**Target minimum direct gap among crystals that contain germanium**

r2SCAN calculations in VASP, one candidate at a time, seek a minimum direct gap of 3.198 eV (within 0.100 eV) among 10 crystals that contain germanium.

The table lists the volume per atom of each candidate, as obtained in earlier calculations.

```
candidate    structure  volume per atom (Å³)
Ca2GeO4         I4/mmm                  11.7
In2SiGeO7           Cm                  12.5
Mg3Si2GeN6        P31m                  11.2
HfSi2GeO8         Immm                   9.4
SiGeO4          I4_1md                   8.6
Ge4PbTe2Se3       I4mm                  26.6
Ru2Ge3           P-4c2                  15.3
TiGe2S2O4           P1                  17.8
RbGeI3             R3m                  43.4
MgBe3Ge4P8          C2                  18.6
```

Earlier results for crystals that contain germanium show that a larger volume per atom mostly goes with a smaller minimum direct gap. This guides the choice among the candidates. First candidate: Ca2GeO4, giving 4.438 eV. Too high, hence a larger volume per atom. MgBe3Ge4P8, at 18.6 Å³, gives 1.440 eV. The last two results, joined by a straight line, reach the target at a volume per atom of about 14.6 Å³. Of the remaining crystals, Ru2Ge3 with 15.3 Å³ is closest. It gives 0.460 eV. The result for Ru2Ge3 moved away from the target, against the rule of thumb, so volume per atom is not all that counts. The search goes on. To bring the value up, In2SiGeO7 with a smaller volume per atom (12.5 Å³) is calculated next: 3.154 eV. The value falls inside the tolerance, so the search stops with this crystal.